### Looking through crystals that contain aluminium for a given minimum direct gap

We search 9 crystals that contain aluminium for a minimum direct gap of 2.180 eV, within 0.070 eV, calculating one candidate at a time with SCAN in GPAW. Before these calculations, we relax the crystal structures with a different method, PBE. For each candidate, the mean atomic mass is already known. Here it is:

| candidate | structure | mean atomic mass (u) |
|---|---|---|
| AlGa2AsP2 | P3m1 | 51 |
| Al2AsP | R3m | 40 |
| Al2GaSb2As | Pm | 74 |
| Al5GaAsP5 | Cm | 36 |
| Al3As2P | I-4m2 | 44 |
| LaYAl2O6 | I-42m | 38 |
| Y3AlN4 | P-43m | 44 |
| Sc2AlN3 | P-3m1 | 26 |
| GaAlAs2 | R3m | 62 |

Here the mean atomic mass helps us. For crystals that contain aluminium, earlier results show that a higher mean atomic mass mostly means a smaller minimum direct gap, so we pick candidates accordingly. We begin with GaAlAs2 and get 0.967 eV. That is too low, so we pick a crystal with a lower mean atomic mass: Al3As2P, at 44 u, which gives 2.166 eV. This crystal fits 2.180 eV, and the search ends here after two runs.